Goal: the pressure at which the band gap of GeTe (R3m) reaches 0.465 eV, within 0.020 eV. Calculations use r2SCAN in GPAW. The choice is limited to 0, 0.5, 1 and 2 GPa. Runs at other settings are not possible.

Starting point: 0.5 GPa. Result: 0.533 eV. The value lies above the target. A second run at 2 GPa should show the direction. It gives 0.421 eV. A straight line through the last two runs reaches the target at about 1.41 GPa. The nearest available setting is 1 GPa. It gives 0.504 eV. The search ends without a match. Settings 1 GPa and 2 GPa bracket the target of 0.465 eV. Neither is close enough. 1 GPa comes closest, with 0.504 eV. Interpolating between the two gives about 1.47 GPa.

The table below gives every run described above, in order.

\begin{tabular}{lr}
\hline
pressure (GPa) & band gap (eV) \\
\hline
0.5 & 0.533 \\
2 & 0.421 \\
1 & 0.504 \\
\hline
\end{tabular}